# Solution: picking one of the crystals of space group R3m with a set maximum zone-centre phonon frequency without LO shift

The task is to find, among 14 crystals of space group R3m, one with a maximum zone-centre phonon frequency without LO shift of 690 cm⁻¹ within 20 cm⁻¹. Each candidate is calculated in turn with r2SCAN in the unnamed plane-wave code. For each candidate, earlier calculations provide the volume per atom:

| candidate | volume per atom (Å³) |
|---|---|
| Al3In2As3P2 | 24.006 |
| HgO | 17.312 |
| AgCSN | 22.709 |
| ZnAl3GaCdO8 | 10.201 |
| Ga7Sb3As4 | 25.345 |
| Si3Ge4Sn | 23.054 |
| Cd5Se4S | 28.132 |
| Lu2O3 | 14.173 |
| Al5Sb4As | 28.115 |
| ScAgS2 | 20.855 |
| AlGa4As5 | 22.778 |
| MgO | 11.834 |
| ZnAlInO4 | 11.176 |
| GaInAs2 | 25.613 |

Guide for the choice: in earlier results for crystals of space group R3m, the maximum zone-centre phonon frequency without LO shift is mostly lower where the volume per atom is larger.

The search begins with ScAgS2, which gives 367 cm⁻¹. To bring the value up, HgO is taken next, since its volume per atom is smaller (17.312 Å³). The result is 287 cm⁻¹. With HgO, the result moved away from the target, which the rule of thumb did not predict. Volume per atom is not everything, and the search continues. Since the value is too low, the search moves to a smaller volume per atom. The choice is ZnAlInO4 (11.176 Å³), which gives 695 cm⁻¹. Since this result meets the target within the tolerance, this crystal is the answer.